**Finding the biaxial strain in the (001) plane that gives Co5Si3Ge2 (P4/mmm) a wanted mean nearest-neighbour distance**

Question: at what biaxial strain in the (001) plane is the mean nearest-neighbour distance of Co5Si3Ge2 (P4/mmm) equal to 2.4220 Å, within 0.0005 Å? Method: PBE calculations with VASP 6.6.1. Only the settings -0.5, 0, +0.5 and +1 % are available for runs.

Start with 0 %: the result is 2.4247 Å. The current value is too high. Since stretching a crystal usually moves its atoms apart, we choose −0.5 %, and the result is 2.4218 Å. That is close enough to 2.4220 Å, so we stop. An interpolation between the runs puts exactly 2.4220 Å at about −0.466 %.